## How the strain normal to the plane of CrMoC2 (R-3m) depends on biaxial strain in the (0001) plane: status of the search

My target is a strain normal to the plane of 1.867 % for CrMoC2 (R-3m), with a tolerance of 0.200 %. I vary the biaxial strain in the (0001) plane and calculate each setting with MACE-MPA-0 in MACE 0.3.16. For this question I am limited to the settings -2, -1, +1 and +2 %, and I cannot place runs between them.

I started at -1 %, which gives 1.093 %. The value so far was too low. Since a crystal that is stretched in a plane usually gets thinner across it, I moved to -2 %, on the side this points to, and obtained 2.296 %. I end this search without a setting that fits. The results for the neighbouring settings -2 % and -1 % lie on either side of 1.867 %, yet both fall outside the tolerance. I report -2 % as the closest, with 2.296 %, and note that a straight line between the two results would reach the target at about -1.6 %.